The target is a density of states near the Fermi level of 0.559 states/eV per atom for Hf2Ru2AsP (P-6), within 0.010 states/eV per atom. To find the biaxial strain in the (0001) plane that gives it, runs with LDA in VASP were made. At present, runs can be set up at -2, -1, 0, +1 and +2 % only.

Starting at 0 %, the calculation yields 0.480 states/eV per atom. Too low so far. A single run cannot show the direction, so the next run is at +1 %, which gives 0.526 states/eV per atom. A straight line through the last two runs reaches the target at about +1.7 %. The nearest available setting is +2 %, which gives 0.581 states/eV per atom. The search ends without a match. Between +1 % and +2 %, which are neighbours among the available settings, the target of 0.559 states/eV per atom is bracketed, yet both results miss the tolerance. The nearer one belongs to +2 % (0.581 states/eV per atom), and linear interpolation puts the target at about +1.6 %.